# Picking one of the films with (100) faces by its ionisation energy

I searched 11 films with (100) faces for one with an ionisation energy of 5.354 eV, allowing 0.100 eV either way. The ionisation energy of each candidate came from a separate PBE calculation in Quantum ESPRESSO.

The table below lists the band gap for each candidate, as known from earlier calculations.

| candidate | crystal structure | film | band gap (eV) |
|---|---|---|---|
| Pb5Te4Se(100) | C2/m | 6.6 Å | 0.65 |
| Si5Ge2C(100) | I-4 | 10.5 Å | 0.44 |
| ZnSiO3(100) | C2/m | 11.8 Å | 1.37 |
| LaAl2BiO6(100) | I-42m | 8.1 Å | 2.37 |
| Al2PN(100) | P-4m2 | 8.9 Å | 0.66 |
| TiO2(100) | Pbcn | 6.9 Å | 2.52 |
| SrZnPF(100) | – | 8 Å, Zn at the surface | 1.30 |
| Zn4HgTeSe4(100) | Imm2 | 8.4 Å | 1.12 |
| Cd5TeSe4(100) | I-4m2 | 6.7 Å | 1.24 |
| CdSiO3(100) | C2/m | 20.2 Å | 2.05 |
| GaIn2P3(100) | I-4m2 | 6.1 Å | 0.55 |

Earlier results for films with (100) faces show that those with a larger band gap mostly have a higher ionisation energy. That gives a sensible way to choose which candidate to try.

The first candidate is ZnSiO3(100), and its ionisation energy comes out at 6.323 eV. That is too high, so the next candidate should have a smaller band gap: Al2PN(100), with a band gap of 0.66 eV. It gives 4.768 eV. From a linear estimate based on the last two results, a band gap of about 0.93 eV is needed. Among the remaining crystals Zn4HgTeSe4(100), at 1.12 eV, is nearest to that. It gives 5.390 eV. That does it: Zn4HgTeSe4(100) gives 5.390 eV, within range of 5.354 eV, after three runs in total.